# Which of the films with (10-10) faces reaches the wanted ionisation energy

This section describes a search among 9 films with (10-10) faces for an ionisation energy of 6.059 eV, within a tolerance of 0.050 eV. Each candidate was calculated in turn with LDA as implemented in PySCF 2.15.1. Before these calculations, the structures were relaxed with a different method, PBEsol.

Below, the candidates are listed together with their band gap from earlier calculations.

| candidate | crystal structure | film | band gap (eV) |
|---|---|---|---|
| CdTe(10-10) | wurtzite | 15.9 Å | 1.1 |
| LiBr(10-10) | wurtzite | 10.7 Å | 4.7 |
| CdS(10-10) | NiAs type | 9.9 Å | 0.6 |
| ZnSe(10-10) | wurtzite | 13.8 Å | 1.5 |
| Ca2HN(10-10) | P-3m1 | 9.0 Å | 1.4 |
| GaN(10-10) | wurtzite | 8.3 Å | 1.6 |
| Sn3Te2S(10-10) | P-3m1 | 7.5 Å | 0.4 |
| Sn3Se2S(10-10) | P-3m1 | 10.8 Å | 0.2 |
| AlSb(10-10) | wurtzite | 11.3 Å | 1.0 |

Among films with (10-10) faces, a larger band gap mostly goes with a higher ionisation energy, according to earlier results. This guides which candidate to try next.

For the first candidate, CdTe(10-10), the calculation yields an ionisation energy of 5.109 eV. The result falls short of the target, which points to a crystal with a larger band gap. For ZnSe(10-10), with 1.5 eV, the value is 5.694 eV. From the last two results, a straight line suggests a band gap of about 1.7 eV. The nearest candidate still available is GaN(10-10), with 1.6 eV, and its result is 6.050 eV. With this result, the crystal is identified after three runs.